Tuning the Young's modulus of InAs (zinc blende) by share of As replaced by P

This workflow looks for the share of As replaced by P that brings the Young's modulus of InAs (zinc blende) to 67.07 GPa, allowing a deviation of 0.60 GPa, and answers the question with revPBE+D3(BJ) calculations in SIESTA 5.4.2. Runs are possible only at the following settings: 25, 50, 75 and 100 %.

The first run, at 100 %, gives 79.84 GPa. With the starting setting at the edge of what is available and its result above the target, the search can only proceed in one direction. It moves to 50 %, where the calculation returns 72.87 GPa. A linear estimate based on the last two runs gives about 8 %, and the run at the nearest available setting, 25 %, results in 67.47 GPa. Since the result falls inside the tolerance, the search is complete after three runs.